## Memo: volume per atom requirement and candidate selection among crystals that contain arsenic

Target: a volume per atom of 13.60 Å³, within 0.50 Å³, among 10 crystals that contain arsenic. Each candidate is calculated in turn with PET-OMat-S+D3(BJ) in UPET.

For guidance, the table gives the already known mean atomic mass of every candidate.

| candidate | structure | mean atomic mass (u) |
|---|---|---|
| In4SbAs3 | P-43m | 100.7 |
| VAsO5 | Pmn2_1 | 29.4 |
| Mg3As2 | P-3m1 | 44.6 |
| NbAsP | C2/m | 66.3 |
| Cd4AsPCl2 | P1 | 78.3 |
| AlIn3As2P2 | Amm2 | 72.9 |
| Mg2AsBr | R3m | 50.9 |
| InBAsP | R3m | 57.9 |
| In4As3P | R3m | 89.4 |
| Al2In2BAs5 | Cm | 66.9 |

Guided by earlier results for crystals that contain arsenic, where a higher mean atomic mass mostly came with a larger volume per atom, the search picks candidates accordingly. A first calculation for Al2In2BAs5 returns 22.69 Å³. With the result too high, the search moves to VAsO5, whose mean atomic mass is 29.4 u, a lower value. It yields 13.25 Å³. Since this crystal fits, the search stops after two runs.